Using PBE in the unnamed code, we calculate the ionisation energy of 15 films with (11-20) faces one by one until we find an ionisation energy of 5.83 eV within 0.10 eV.

Before starting, it helps to collect what earlier calculations tell us about the band gap of each candidate:

| candidate | crystal structure | film | band gap (eV) |
|---|---|---|---|
| NaHClF(11-20) | R3m | 6.1 Å | 4.776 |
| AlBSb2(11-20) | R3m | 4.0 Å | 1.098 |
| CdSnTe3(11-20) | R3m | 4.4 Å | 1.085 |
| GaAlP2(11-20) | P3m1 | 7.8 Å | 1.788 |
| Si4Ge2SnC3(11-20) | R3m | 3.5 Å | 0.596 |
| Na6BiSb(11-20) | P-6m2 | 5.4 Å | 0.408 |
| ZnCdTeSe(11-20) | R3m | 15.3 Å | 1.135 |
| AlGaPN(11-20) | R3m | 8.7 Å | 0.272 |
| Al5P3N2(11-20) | R3m | 5.4 Å | 0.728 |
| MgZn3Se2S2(11-20) | P3m1 | 10.0 Å | 2.174 |
| BP(11-20) | R-3m | 9.7 Å | 0.381 |
| In2SbP(11-20) | P3m1 | 17.8 Å | 0.223 |
| AlInSbAs(11-20) | P3m1 | 8.6 Å | 1.085 |
| Cs2O(11-20) | R-3m | 8.5 Å | 0.616 |
| NaLaSeO(11-20) | R3m | 16.0 Å | 1.698 |

In earlier work on films with (11-20) faces, crystals with a larger band gap mostly had a higher ionisation energy. We rely on this trend, within films with (11-20) faces, to pick the next candidate.

1. The first calculation, for In2SbP(11-20), gives 4.53 eV.
2. The result is below target, so NaLaSeO(11-20), with a larger band gap of 1.698 eV, is next. It gives 3.95 eV.
3. Against the expected trend, NaLaSeO(11-20) takes us further from the target. The band gap alone does not decide the outcome, and we go on. As the value falls short of the target, the next candidate is chosen with a larger band gap. This is NaHClF(11-20) (4.776 eV), which yields 6.80 eV.
4. The value exceeds the target, so MgZn3Se2S2(11-20), with a smaller band gap of 2.174 eV, comes next and gives 5.86 eV.

This is the crystal that meets the target of 5.83 eV, so the search is complete.